The aim is to find the share of F replaced by Cl for which CsF (rock salt) has a density of 4.432 g/cm³, with a tolerance of 0.100 g/cm³. Each run is a calculation with PET-OMAD-S in UPET. Calculations are available only at the following settings: 0, 25, 50, 75 and 100 %.

At 0 %, the first run gives 4.800 g/cm³. With the first run at the edge of the range and its value too high, there is just one direction left. We continue with 25 % and obtain 4.157 g/cm³. The search ends without a match. Between 0 % and 25 % the result crosses 4.432 g/cm³, yet both miss the tolerance. 25 % comes closest, giving 4.157 g/cm³. By linear interpolation, the target would be reached near 14 %.